**Screening of crystals that contain zinc for a target mean nearest-neighbour distance**

Sought: a crystal, out of 13 crystals that contain zinc, whose mean nearest-neighbour distance is within 0.0400 Å of 2.5329 Å. Method: MACE-MPA-0. Program: MACE 0.3.16. One candidate per run. Candidates and their known mean atomic mass:

```
candidate       structure  mean atomic mass (u)
Zr3Zn            P6_3/mmc                  84.8
ZnCo3PdPt3           P4mm                 116.7
ZnBe10CdO12            P1                  19.2
MgZn2S3             P-3m1                  41.9
ZnBePb2As4          I-42m                  98.6
LiZnP        half-Heusler                  34.4
MgZn2Cd2Te5           R3m                 101.8
ZnGeB4               Pmmm                  30.2
Eu3Zn6AsP5           P31m                  71.9
MgZn2O3            I4/mmm                  33.8
Zn4SiGe3N8             P1                  38.7
Mg2Zn2Te3Se          Fmm2                  80.1
Y3Zn2Au            P4/mmm                  99.1
```

For crystals that contain zinc, earlier results indicate that the mean nearest-neighbour distance is mostly larger when the mean atomic mass is higher. This is used to select candidates.

The search begins with ZnCo3PdPt3, for which the calculated mean nearest-neighbour distance is 2.6544 Å. The result is too high. Y3Zn2Au, with a lower mean atomic mass of 99.1 u, follows and gives 3.0982 Å. The result for Y3Zn2Au moved away from the target, against the rule of thumb. The mean atomic mass is therefore not all that counts. The search continues. Since the result exceeds the target, the search turns to MgZn2S3, whose mean atomic mass is lower, at 41.9 u. Its result is 2.5561 Å. With a deviation from 2.5329 Å inside the tolerance, this crystal is the one sought.